Picking a crystal by its effective hole mass from crystals that contain tellurium

Among 15 crystals that contain tellurium, which one has an effective hole mass of 0.891 mₑ, within 0.040 mₑ? I find out with PBE+D3(BJ) calculations in GPAW, one crystal at a time.

Here is the minimum direct gap of each candidate, as known from previous calculations.

\begin{tabular}{lr}
\hline
candidate & minimum direct gap (eV) \\
\hline
Bi2Te2Se (R3m) & 0.35 \\
Bi2Sb2Te4SeS (Cm) & 0.30 \\
AlGaTe2 (P3m1) & 0.99 \\
Mo4TeSeS6 (Pm) & 1.09 \\
W2TeSe3 (C2/m) & 1.10 \\
W4TeSe7 (Cm) & 1.11 \\
CdPbTe2 (R3m) & 0.86 \\
WMo3TeS7 (P3m1) & 1.15 \\
W4TeS7 (Cm) & 1.48 \\
Sn4TeSe4S3 (P3m1) & 0.68 \\
Mo4Te3S5 (Cm) & 0.91 \\
Ca2Sb2Te5 (P-3m1) & 0.41 \\
W3MoTe2Se6 (P3m1) & 1.14 \\
W2TeS3 (Pmc2\_1) & 1.22 \\
BiSbTeSe2 (P2/m) & 0.31 \\
\hline
\end{tabular}

I choose the candidates using a trend from earlier results: among crystals that contain tellurium, the effective hole mass is mostly larger where the minimum direct gap is larger.

I begin the search with BiSbTeSe2 and obtain 0.124 mₑ. Too low. The next candidate should have a larger minimum direct gap, so I pick Mo4TeSeS6 (1.09 eV), which gives 0.891 mₑ. It matches the target of 0.891 mₑ within the tolerance, so this is the crystal I was looking for.